Screening crystals that contain bismuth by shear modulus

Which of 11 crystals that contain bismuth has a shear modulus of 13.9 GPa, within 2.0 GPa? We calculate the shear modulus for one candidate at a time with MACE-MPA-0 in MACE.

From earlier calculations, the candidates have these formation energies:

```
candidate     structure  formation energy (eV/atom)
TiBiO3              R3m                       −2.17
AlGaBi2            P3m1                        0.04
Ba2BiAsO6         Fm-3m                       −2.07
Ga3InBi4             Cm                        0.02
InAgBi2           P-6m2                        0.06
Y2BiSbO7           Imma                       −2.54
AgBi2              Cmcm                        0.07
YSc2BiO6          P-6m2                       −3.07
YSc2BiO6          P-3m1                       −3.07
GaIn2Bi2P         I-4m2                       −0.03
TiCoBi     half-Heusler                       −0.32
```

Earlier results for crystals that contain bismuth link the two properties: a higher formation energy usually means a lower shear modulus. We use this to choose. Starting with TiCoBi, we obtain 59.1 GPa. The result exceeds the target, so a higher formation energy is needed. InAgBi2 has 0.06 eV/atom and gives 9.1 GPa. Assuming a straight line through the last two results, the target lies at a formation energy of about 0.02 eV/atom. We pick Ga3InBi4, whose formation energy of 0.02 eV/atom is closest, and get 14.3 GPa. This is the crystal we looked for.